Biaxial strain in the (11-20) plane needed for a chosen volume per atom in ZnTe (P6_422)

Question: at which biaxial strain in the (11-20) plane does the volume per atom of ZnTe (P6_422) reach 26.958 Å³, within 0.080 Å³? We answer this with HSE06 calculations in the unnamed code. Only the settings -2.4, -1.2, 0, +1.2 and +2.4 % are available for runs.

The search begins at 0 %, with a result of 26.126 Å³.

The search stands at a value that is too low. It is known that stretching a crystal usually gives it more volume. Following that, the next setting is +2.4 %. It gives 26.935 Å³.

That is close enough to 26.958 Å³. We stop after two runs.